### Share of N replaced by As required for a given lattice parameter c in Ga2InN3 (Cmc2_1)

The share of N replaced by As giving a lattice parameter c of 6.5301 Å ± 0.0700 Å for Ga2InN3 (Cmc2_1) is sought. Runs are made with PET-OMat-S in UPET 0.3.1. Only the settings 0, 16.7, 50, 83.3 and 100 % are available for calculation.

The first run is made at 50 %. Result: 6.0912 Å. Below target. To learn the direction, 0 % is tried next: 5.3872 Å. A straight line through the last two runs reaches the target at about 81 %. The nearest available setting, 83.3 %, gives 6.5364 Å. This falls within the tolerance, so no further settings were tried.